The work function of films that contain tantalum and the search for a wanted value

This section searches 14 films that contain tantalum for one with a work function of 3.888 eV, to within 0.040 eV. Candidates are calculated one at a time with PBE in VASP. The following table collects the mean nearest-neighbour distance of every candidate, taken from earlier calculations.

```
candidate	crystal structure	film	mean nearest-neighbour distance (Å)
TaNb(110)	–	9 Å, Nb at the surface	2.781
TaP(110)	I4_1md	5.9 Å	2.473
Ta3Nb2C5(11-20)	–	8 Å, Nb at the surface	2.155
TiTaSi2(100)	Cmmm	8.9 Å	2.577
TaNbRu2(110)	P4/mmm	4.3 Å	2.621
Ta2N(10-10)	CdI2 type	8.1 Å	2.120
Ta5V2N7(11-20)	–	10 Å, V at the surface	2.138
TiTa(110)	CsCl type	6.9 Å	2.740
TiTaRu2(110)	Heusler	6.6 Å	2.648
TaNi3(100)	Pmmn	8.5 Å	2.509
TaN(10-10)	P-62m	6.0 Å	1.984
TaNbSi2(010)	Amm2	6.5 Å	2.584
Ta2NbC3(10-10)	P-3m1	8.2 Å	2.090
Hf2Ta5B7(110)	–	11 Å, Hf at the surface	2.283
```

Earlier results suggest a useful rule for films that contain tantalum: where the mean nearest-neighbour distance is larger, the work function is mostly larger as well. The search followed this rule in choosing candidates.

The search begins with TiTaRu2(110), for which the calculation gives 4.529 eV. Since the result lies above the target, the next candidate should have a smaller mean nearest-neighbour distance. This is Ta3Nb2C5(11-20), with 2.155 Å, and its calculation gives 3.719 eV. By a linear estimate from the last two runs, the target lies at a mean nearest-neighbour distance of about 2.258 Å. The calculation for the nearest remaining candidate, Hf2Ta5B7(110) with 2.283 Å, gives 3.656 eV. The calculation for Hf2Ta5B7(110) departs from the expected trend and moves away from the target. This indicates that other factors besides the mean nearest-neighbour distance play a part. The search continues with the remaining candidates. With the result too low, TaNi3(100) is chosen next for its larger mean nearest-neighbour distance of 2.509 Å. It gives 4.803 eV. As this is above the target, the next candidate is TaP(110), whose mean nearest-neighbour distance of 2.473 Å is smaller. Its calculation yields 3.882 eV. This value meets the target within the tolerance, so this crystal is the one being looked for.